The aim was to find which of 12 crystals of space group Pm had a maximum zone-centre phonon frequency without LO shift of 389 cm⁻¹, within 30 cm⁻¹. The maximum zone-centre phonon frequency without LO shift was calculated with SevenNet-l3i5 in SevenNet for one candidate at a time.

The mean atomic mass of each candidate was already known and is listed in the following table.

```
candidate	mean atomic mass (u)
TiCo3Ru3Mo	78.0
HfTi2WSi4	71.3
Zr2TiWO8	45.2
W2Si3Ge	87.4
Si2GeSnO8	31.3
Si5SnPbC5	43.9
ZrSi3Ge2C2	43.1
Li2Zn2GaSb	56.0
Cd3PbTe2Se2	119.7
WSnO5	54.6
Mn2FeCoB4	33.5
WSiC2	59.0
```

For crystals of space group Pm, previous results indicated that the mean atomic mass and the maximum zone-centre phonon frequency without LO shift mostly moved in opposite directions, those with a higher mean atomic mass having a lower maximum zone-centre phonon frequency without LO shift. This informed the selection. Si5SnPbC5 was calculated first, and its maximum zone-centre phonon frequency without LO shift was found to be 934 cm⁻¹. To lower the result, a candidate with a higher mean atomic mass was selected, namely W2Si3Ge (87.4 u). It gave 465 cm⁻¹. Being too high, the result led to the choice of Cd3PbTe2Se2, a crystal with a higher mean atomic mass of 119.7 u, which yielded 164 cm⁻¹. The search ended without a match. The results so far, together with the rule that guided the search, placed the mean atomic mass of the wanted crystal between 87.4 u and 119.7 u, but none of the untried candidates had a mean atomic mass in that range. The closest result was that of W2Si3Ge, at 465 cm⁻¹.